We are looking for a crystal with an elastic constant C11 of 235.4 GPa, give or take 9.0 GPa, among 16 crystals that contain manganese. Each candidate is calculated in turn with MACE-MPA-0, using MACE.

For each candidate, the volume per atom from previous calculations is listed below.

```
candidate  structure  volume per atom (Å³)
MnCoIrSi       F-43m                  12.5
MnAgPtPb       F-43m                  18.6
Mn2ZnAl       P4/mmm                  13.4
Mg7Mn          Fm-3m                  21.5
MnPt       CsCl type                  15.1
Mn2FeC6N6      P-31m                  13.6
MnCoRhGe       F-43m                  13.1
MnFeSi4         I422                  12.5
MnCo6Pt       P4/mmm                  11.8
Sr2HfMnO6     P4/mmm                  13.0
MnGaFePt       F-43m                  13.8
Ba2MnCoO6     P4/mmm                  13.1
Mn6PtIr        P-6m2                  12.1
MnFeB2         I-4m2                   7.7
MnZn4Ni3      P4/mmm                  12.4
V7Mn          I4/mmm                  12.9
```

As a guide: in earlier results for crystals that contain manganese, a larger volume per atom usually came with a lower elastic constant C11. The calculation for V7Mn, the first candidate, gives 273.4 GPa. That is too high, so a crystal with a larger volume per atom is next: Mn2FeC6N6, whose volume per atom is 13.6 Å³. It gives 108.8 GPa. As the result is below the target, the next candidate should have a smaller volume per atom. Sr2HfMnO6, at 13.0 Å³, comes out at 306.4 GPa. Above target, hence a candidate with a larger volume per atom: Mn2ZnAl, with 13.4 Å³, giving 225.0 GPa. The value falls short, so we pick MnCoRhGe, with a smaller volume per atom of 13.1 Å³. Result: 235.4 GPa. This is the crystal we were looking for, so the search stops here.